**Looking through point defects in crystals that contain bismuth for a set value of change in volume per atom**

This search goes through 11 point defects in crystals that contain bismuth one at a time, calculating the change in volume per atom with PBE+D3(BJ) in the unnamed plane-wave code, until one reaches -2.4 % within 0.1 %. For each candidate, the distance to the site's neighbours from previous calculations is listed below.

```
candidate   crystal structure                                            defect  mean distance to neighbours (Å)
Bi2Sb4Te9                  Cm                        Br-doped, cell of 30 atoms                            3.232
Bi2TeI                   R-3m                        As-doped, cell of 32 atoms                            2.851
Bi2Sb2Te5S                 Pm                        Br-doped, cell of 40 atoms                            3.102
BiSbTe2Se                  Cm                        Pb-doped, cell of 30 atoms                            3.147
BiI                      C2/m                        Se-doped, cell of 24 atoms                            2.756
Bi3SbTe5Se                 P1                        Ti-doped, cell of 30 atoms                            2.814
BiSbSe3                   R3m  25% Cd, −0.5% biaxial strain in the (0001) plane                            2.874
Bi8TeSe3                 P3m1                        Sb-doped, cell of 48 atoms                            3.222
Bi2Se3                   R-3m                                           4.76% P                            2.728
BiSb3Te5Se                R3m                         I-doped, cell of 40 atoms                            3.205
Bi2Te3                   R-3m                         P-doped, cell of 35 atoms                            2.740
```

Earlier results for point defects in crystals that contain bismuth show that those with a larger distance to the site's neighbours mostly have a larger change in volume per atom, which guides the choice here. We begin with Sb-doped Bi8TeSe3. Its change in volume per atom is calculated as -0.3 %. Since that is too high, BiSbSe3 with 25% Cd is run next for its smaller distance to the site's neighbours (2.874 Å). It gives -1.7 %. Above target, hence a candidate with a smaller distance to the site's neighbours: Se-doped BiI, with 2.756 Å, giving -2.4 %. That matches the target of -2.4 %. Search closed after three runs.